Matching a wanted effective electron mass within crystals that contain mercury

Which of 8 crystals that contain mercury has an effective electron mass of 0.062 mₑ, within 0.005 mₑ? The effective electron mass is computed one candidate at a time with rSCAN in VASP. The crystal structures used here were relaxed with r2SCAN first. Each candidate's band gap, from earlier calculations:

```
candidate     structure  band gap (eV)
ZnCd3HgTe4Se       C222           0.71
Cd4Hg2Te4SeS         C2           0.43
Zn5HgTe6             Pm           1.17
La2NiHgO6           R-3           1.10
Zn5HgSe6             Pm           1.10
Mg5Hg3SeS7         P3m1           0.95
CaCdHg6S8         P-42m           0.54
Zn5HgS6              Pm           1.77
```

Going by past results for crystals that contain mercury, those with a larger band gap mostly show a larger effective electron mass, and the candidate is chosen accordingly.

Starting with Mg5Hg3SeS7: 0.195 mₑ.

Too high. A smaller band gap should help, so ZnCd3HgTe4Se (0.71 eV) comes next and yields 0.064 mₑ.

So this one matches 0.062 mₑ, and the search ends here.